**Volume per atom of C (P6_3/mmc) as a function of pressure**

Question: at which pressure does the volume per atom of C (P6_3/mmc) reach 5.517 Å³, within 0.004 Å³? We answer this with GFN1-xTB calculations in tblite. Runs can be done at 0, 2, 4, 6 and 8 GPa and nowhere else. Any answer has to come from one of these settings.

We start at 0 GPa. The result is 5.580 Å³.

So far the result is too high. From physics, pressure lowers the volume per atom. The next setting is chosen on the side this points to. 4 GPa gives 5.538 Å³.

A linear estimate from the last two points puts the target near 6.0 GPa. We run 6 GPa, the closest setting. It gives 5.518 Å³.

That is close enough to 5.517 Å³. We stop after three runs.